At what strain along [010] under uniaxial stress does GaInO3 (Cm) reach a transverse strain of -0.41 %, to within 0.07 %? I run PBE+D3 calculations in CP2K 2026.2 to answer that. I can run the calculations at -3, -1.5, +1.5 and +3 % and at no other settings.

I start at +3 % and get -0.72 %. At this point the result is too low, and a crystal that is stretched in one direction usually shrinks across it. That points to -1.5 %, and the run there gives 0.39 %. From the last two runs, a linear estimate gives about +1.7 %. The nearest available setting is +1.5 %, and there I get -0.37 %. This meets the target -0.41 % within the tolerance, so no further runs are needed.